Which of 10 crystals that contain hafnium had a density of 11.4 g/cm³, within 0.2 g/cm³? To find out, we calculated the density of one candidate at a time, using PBEsol in Quantum ESPRESSO. The table below lists the mean atomic mass of each candidate, which was already known before the search.

| candidate | structure | mean atomic mass (u) |
|---|---|---|
| HfO2 | I4/m | 70 |
| Li2HfMoO4 | P-6m2 | 44 |
| Hf2SiGe | Pmmm | 114 |
| ZrHf2Pb3O9 | Amm2 | 81 |
| Ca2ZrHfO6 | P4/mmm | 45 |
| Hf2TiN3 | Immm | 74 |
| HfNb | P2_1/m | 136 |
| HfTiO4 | C2/m | 48 |
| HfTiO4 | P-42_1m | 48 |
| Sc2HfGeO7 | Cm | 41 |

We used a trend seen in earlier results for crystals that contain hafnium: those with a higher mean atomic mass mostly had a higher density. This guided which candidate we picked.

The first candidate was Li2HfMoO4, and its density came out as 7.6 g/cm³.

The last value was too low, so we looked for a higher mean atomic mass. With 81 u, ZrHf2Pb3O9 fit, and it gave 9.4 g/cm³.

We drew a straight line through the last two results. It reached the target at a mean atomic mass of about 122 u, so we took Hf2SiGe, the closest remaining candidate at 114 u. It gave 10.7 g/cm³.

The last two results defined a straight line, which met the target at a mean atomic mass of about 132 u. We chose HfNb (136 u) as the closest match and obtained 11.6 g/cm³.

This crystal met the target of 11.4 g/cm³ within the tolerance, so we stopped.